Using PBE in Quantum ESPRESSO, we determine the biaxial strain in the (100) plane at which AlAg (C2/m) attains a volume per atom of 16.973 Å³, to within 0.006 Å³. We compute this quantity only at -1, -0.5, 0, +0.5 and +1 %.

At 0 %, the calculation yields 16.961 Å³. Because stretching a crystal usually gives it more volume and the present value is too low, we choose +0.5 % as the next setting. It gives 16.989 Å³. No setting meets the tolerance. The target of 16.973 Å³ lies between the results for the neighbouring settings 0 % and +0.5 %, but neither falls close enough. The closest is 0 %, with 16.961 Å³, and a straight line between the two results reaches the target at about +0.21 %.